**Search among crystals with the spinel structure that contain sulfur for a given density**

A search is made among 14 crystals with the spinel structure that contain sulfur for a density of 7.8 g/cm³, within 0.1 g/cm³. One candidate at a time is calculated, with PBE in VASP 6.6.1. The candidates, with their known mean atomic mass:

| candidate | mean atomic mass (u) |
|---|---|
| ZnCo2S4 | 44.5 |
| Lu2ZnS4 | 77.7 |
| CaCr2S4 | 38.9 |
| Cr2CuS4 | 42.3 |
| Lu2CdS4 | 84.4 |
| CuIr2S4 | 82.3 |
| ZnAl2S4 | 35.4 |
| CaLu2S4 | 74.0 |
| In2HgS4 | 79.8 |
| Ti2CuS4 | 41.1 |
| Al2CdS4 | 42.1 |
| LiTi2S4 | 33.0 |
| NiRh2S4 | 56.1 |
| ZnCr2S4 | 42.5 |

Among crystals with the spinel structure that contain sulfur, a higher mean atomic mass has mostly gone with a higher density in earlier results. The choice is guided by this.

The first candidate is Al2CdS4, with a density of 3.5 g/cm³.

Too low. Next comes CuIr2S4, whose mean atomic mass is higher (82.3 u). Result: 7.8 g/cm³.

This crystal meets the target. The search was completed in two runs.